# WTeS (R3m): finding the pressure that gives a chosen basal-plane lattice thermal conductivity at 300 K

At which pressure does the basal-plane lattice thermal conductivity at 300 K of WTeS (R3m) come to 31.4 W/(m K), within 0.1 W/(m K)? I answered this with PET-MAD-S 1.6+D3(BJ) calculations in UPET. The settings are limited to 0, 0.5, 1 and 2 GPa, so any run has to use one of them.

The search began at 0.5 GPa, with a result of 30.9 W/(m K). The result lies below the target, but one run says nothing about the direction, so I added a run at 0 GPa. That gave 30.3 W/(m K). The last two runs put the target at about 0.92 GPa on a straight line. At 1 GPa, the nearest available setting, I got 31.4 W/(m K). Since this lies within the tolerance, no further runs were needed. The search took three runs in total.